# Searching crystals of space group R3m for a target minimum direct gap

This part records a search among 12 crystals of space group R3m for a minimum direct gap of 2.10 eV, within 0.08 eV. Each candidate was calculated on its own with PBEsol+D3(BJ) in GPAW. The structures used here had already been relaxed with r2SCAN. Here are the candidates with their mean atomic mass, which I had before the search.

```
candidate  mean atomic mass (u)
AlGaAsP                   50.65
AgNO3                     33.97
MgZnO2                    30.42
RbBrO3                    42.67
Ga2AsP                    61.34
RbSe3Br                   80.46
GaBAsP                    46.61
Ag6SbPTe6                111.83
Al2SbAs                   62.66
CuCSN                     30.41
RbS3Br                    52.31
Ga2O3                     37.49
```

In my earlier results for crystals of space group R3m, those with a higher mean atomic mass mostly have a smaller minimum direct gap. I used this to guide the choice, but only within crystals of space group R3m.

The first candidate was Ga2AsP. Its minimum direct gap came out as 0.98 eV. That is too low, so I moved to a crystal with a lower mean atomic mass: AgNO3, at 33.97 u. It gave 2.11 eV. With this result within the tolerance, the search is over after two runs, and this is the crystal I was after.